Among 8 films that contain nitrogen, I looked for one with a band gap of 0.56 eV, within 0.08 eV, calculating one at a time with r2SCAN in the unnamed code.

Earlier calculations already give the mean nearest-neighbour distance of every candidate, listed below.

```
candidate          crystal structure                    film  mean nearest-neighbour distance (Å)
Hf2CN4(11-20)                  P-3m1                   3.5 Å                                1.660
TaMo3N4(10-10)                 P-3m1                   4.9 Å                                2.076
Si2N2O(010)                   Cmc2_1                   8.3 Å                                1.640
ZrHfNbN3(11-20)                 P3m1                   7.9 Å                                2.120
Y2ScGaN4(010)                     Cm                   4.9 Å                                2.090
Al2GaInN4(100)                   I-4                   4.5 Å                                1.805
YSc3Al2In3N9(010)                  –  7 Å, Al at the surface                                2.151
ZrTa2N3(10-10)                 P-62m                   4.6 Å                                1.991
```

The guide here was a trend from earlier results for films that contain nitrogen, in which a larger mean nearest-neighbour distance mostly comes with a smaller band gap.

First up was Hf2CN4(11-20), with a result of 1.91 eV. The value was above the target. Going to a larger mean nearest-neighbour distance meant Al2GaInN4(100), at 1.805 Å, which gave 1.15 eV. Too high, so I picked ZrTa2N3(10-10), whose mean nearest-neighbour distance of 1.991 Å is larger. Its result was 0.00 eV. The search has come to an end without a match. Going by the results so far and the rule that guided the search, the crystal we want should have a mean nearest-neighbour distance between 1.805 Å and 1.991 Å, but none of the untried candidates falls in that range. The closest I got was ZrTa2N3(10-10), at 0.00 eV.